The question here is which of 13 films that contain gallium has an ionisation energy of 5.535 eV, within 0.020 eV. The ionisation energy is calculated one candidate at a time with LDA in GPAW. Structural relaxation had been done separately, with r2SCAN, prior to the calculations reported here. The table below gives the band gap of the candidates, as obtained in earlier calculations.

```
candidate          crystal structure    film  band gap (eV)
Ga4InP5(010)                      Cm   7.8 Å           1.20
GaIn2AsP2(010)                    Cc  18.5 Å           0.78
Al2Ga2AsP3(010)                   Cm   9.8 Å           0.91
AlGa2Sb2As(11-20)               P3m1   4.2 Å           1.32
AlGa2As3(100)                   Imm2   8.0 Å           1.03
AlGa2B3N6(010)                    Cm   4.3 Å           0.58
Ga2BSbAs2(11-20)                P3m1   9.7 Å           0.58
Ga3Sb2P(100)                    Imm2   8.3 Å           0.81
GaBN2(11-20)                    P3m1   5.7 Å           1.90
Ga2InSbAs2(11-20)               P3m1   6.4 Å           0.33
GaAlN2(11-20)                   P3m1   4.7 Å           1.57
AlGa2Sb3(11-20)                 P3m1   4.4 Å           1.14
Al2GaAs2P(010)                  Imm2  17.8 Å           0.96
```

Since earlier results for films that contain gallium show that a larger band gap mostly goes with a higher ionisation energy, the band gap serves as a guide in this search.

A first calculation, for GaIn2AsP2(010), yields 5.275 eV. That is below the target, so we choose Ga4InP5(010), whose band gap of 1.20 eV is larger. It gives 5.535 eV. This crystal is the one sought, and the search ends with two runs in total.